For WMoO4 (single layer), we look for the share of O replaced by S at which the formation energy comes to -0.960 eV/atom within 0.050 eV/atom. All runs use PBEsol and are done in GPAW. Runs can be done at 0, 25, 50, 75 and 100 %, but not at any setting in between or beyond.

At 50 %, the first result is -1.430 eV/atom. The value is below the target, but one run alone cannot tell us which way to move. A second run at 25 % gives -1.711 eV/atom. Drawing a straight line through the last two points puts the target near 92 %, so we run at 100 %, the closest setting available, and get -0.951 eV/atom. That meets the target of -0.960 eV/atom. The search is complete after three runs.